## Volume per atom as a selection criterion for crystals that contain oxygen

From a set of 13 crystals that contain oxygen, a crystal with a volume per atom of 11.19 Å³, allowing a deviation of 0.40 Å³, is to be found. Each candidate is calculated individually in VASP at the SOGGA level. The following table gives the known mean atomic mass of every candidate.

```
candidate          mean atomic mass (u)
HfSi3O8 (Immm)                    32.56
WO2 (rutile)                      71.95
Ba2ScBiO6 (R-3)                   62.46
Cu2O (Pn-3m)                      47.70
GeO2 (rutile)                     34.88
LaYV2O8 (I-4)                     38.14
SiO2 (rutile)                     20.03
SnO2 (rutile)                     50.24
LaScO3 (P-6m2)                    46.37
W2S5O (I4/mmm)                    68.00
MgTiO3 (R-3)                      24.03
CdO (rock salt)                   64.20
Hf2SiGeO8 (I-4m2)                 48.81
```

Candidates are selected using a trend found in earlier results for crystals that contain oxygen: those with a higher mean atomic mass mostly have a larger volume per atom.

The search starts with CdO, which gives 12.94 Å³.

The last result exceeds the target. A candidate with a lower mean atomic mass is therefore calculated: Ba2ScBiO6 (62.46 u), which yields 14.46 Å³.

Contrary to expectation, Ba2ScBiO6 gives a value further from the target. This indicates that the mean atomic mass is not all that counts, and further candidates are considered. A lower mean atomic mass is sought in the next candidate because the last result lies above the target. This leads to Hf2SiGeO8, with 48.81 u, which gives 11.05 Å³.

This is within the tolerance around the target of 11.19 Å³, so this crystal is the one sought. The search is ended after three runs.